### A search over strain along [0001] under uniaxial stress for a chosen band gap of Al5GaN6 (P3m1)

Calculations with HSE06@PBE in GPAW 26.7.0 were used to determine at which strain along [0001] under uniaxial stress the band gap of Al5GaN6 (P3m1) came to 4.72 eV, within 0.02 eV. The structures used here had previously been relaxed with PBEsol. The calculations were restricted to the settings -2.4, -1.2, 0, +1.2 and +2.4 %, and no other values were accessible.

Starting at 0 %, the first result was 4.84 eV. The value lay above the target, but one run did not indicate the direction of change. A second run at +2.4 % gave 4.56 eV. Drawing a straight line through the last two results placed the target near +1.0 %. The closest setting available was +1.2 %, and it gave 4.71 eV. This was within the tolerance, and the search ended there.